## Searching sheets that contain nitrogen for a target in-plane Young's modulus

The task is to find, among 10 sheets that contain nitrogen, the one with an in-plane Young's modulus of 101.98 N/m within 3.00 N/m. Calculations with SevenNet-l3i5 in SevenNet treat the candidates one by one. The table below lists the mean nearest-neighbour distance for each candidate, taken from earlier calculations.

```
candidate  mean nearest-neighbour distance (Å)
ZrHfBr2N2                               2.4006
AlBN2                                   1.5346
BN                                      1.4491
AlB2N3                                  1.5229
Al2BN3                                  1.5773
ZrHfN2Cl2                               2.3458
Al3BN4                                  1.6243
AlB3N4                                  1.5010
AlN                                     1.8177
ZrHfI2N2                                2.4594
```

Among sheets that contain nitrogen, a larger mean nearest-neighbour distance mostly goes with a lower in-plane Young's modulus, according to earlier results. The search uses this to choose candidates. AlN comes first and gives 113.65 N/m. The value is too high, so ZrHfN2Cl2, with a larger mean nearest-neighbour distance of 2.3458 Å, comes next and gives 99.93 N/m. This crystal meets the target of 101.98 N/m, so no further candidate follows.